The aim is to find the biaxial strain in the (001) plane at which the volume per atom of ZrTiSn2O6 (Amm2) reaches 13.774 Å³, within 0.020 Å³. Calculations with r2SCAN in VASP are used to answer this. Runs can be performed at -1.5, -0.75, 0, +0.75 and +1.5 %, and at no settings in between.

At -0.75 %, the first calculation gives a value of 13.675 Å³.

At this point the result is too low. It is known that stretching a crystal usually gives it more volume. This points the search toward +0.75 %, where the value is 13.874 Å³.

A straight line through the last two runs reaches the target at about 0.00 %. The nearest available setting is 0 %, which gives 13.773 Å³.

Since this falls within the tolerance, the search is finished.